### Finding a target maximum atomic spin moment among films with (100) faces that contain platinum

In this part I wanted to find out which of 8 films with (100) faces that contain platinum has a maximum atomic spin moment of 2.93 μB, within 0.09 μB. I calculated the maximum atomic spin moment for one candidate at a time with PBE in the unnamed code. From earlier calculations, I already knew the density of states near the Fermi level of each candidate. These values are listed here:

```
candidate,crystal structure,film,DOS within 0.2 eV of the Fermi level (states/eV per atom)
Fe3Co2Pt(100),P2/m,19.0 Å,0.7
Ni2PdPt(100),–,"9 Å, Pd at the surface",1.5
NiPt(100),–,"9 Å, Pt at the surface",1.6
Fe2Co3Pt(100),–,"8 Å, Pt at the surface",1.0
Ni3Pt(100),C2/m,12.7 Å,1.7
Ni2CuPt(100),–,"9 Å, Cu at the surface",1.3
Ni2PtRu(100),–,"9 Å, Ru at the surface",1.7
VCrPt4(100),C2/m,12.6 Å,1.0
```

For films with (100) faces that contain platinum, earlier results suggest that the maximum atomic spin moment is mostly smaller when the density of states near the Fermi level is higher. I used this rule to pick candidates. My first calculation was for NiPt(100), with a result of 0.86 μB. Because the result was too low, I looked for a lower density of states near the Fermi level and chose Fe2Co3Pt(100) at 1.0 states/eV per atom. I got 2.79 μB. To bring the result up, I went to Fe3Co2Pt(100), which has a lower density of states near the Fermi level (0.7 states/eV per atom). Its result was 2.96 μB. That meets the target of 2.93 μB within the tolerance, so this is the crystal I wanted, found after three runs.